**Finding the biaxial strain in the (001) plane that gives CoPtB2 (I-4m2) a chosen volume per atom**

Using PBE in VASP, we look for the biaxial strain in the (001) plane at which CoPtB2 (I-4m2) has a volume per atom of 9.480 Å³, give or take 0.006 Å³. Only the settings 0, +0.5, +1 and +1.5 % can be used for runs.

At 0 %, the first calculation gives 9.402 Å³.

So far the result is too low, and stretching a crystal usually gives it more volume. The search therefore moves to +1 %, on the side that corrects this, and obtains 9.482 Å³. With that, the target is reached within the tolerance and the workflow stops.